We calculate the volume per atom of Cd2AsCl (P3m1) with PW91 in VASP 6.6.1 at several values of the biaxial strain in the (0001) plane until it equals 30.5 Å³ within 0.1 Å³. The search is restricted to the settings -2.4, -1.2, 0, +1.2 and +2.4 %.

At 0 %: 30.8 Å³. Value too high. Since stretching a crystal usually gives it more volume, next: -1.2 %, giving 30.5 Å³. This meets the target: -1.2 % gives 30.5 Å³, after two runs.